At what biaxial strain in the (0001) plane is the density of Al2GaInO6 (R3) equal to 5.90 g/cm³, within 0.01 g/cm³? We settle this with PBEsol calculations in VASP 6.6.1. Calculations can be done at -3.6, -2.4, -1.2 and 0 % and at no other settings.

Our first calculation is at -3.6 %, and it gives 6.00 g/cm³. We are too high at the moment. Recall that stretching a crystal usually lowers its density. Following that, we try -1.2 % next, which gives 5.81 g/cm³. The last two runs, joined by a straight line, point to roughly -2.3 %. We take -2.4 %, the nearest option, which gives 5.91 g/cm³. This lands close enough to 5.90 g/cm³, and we stop.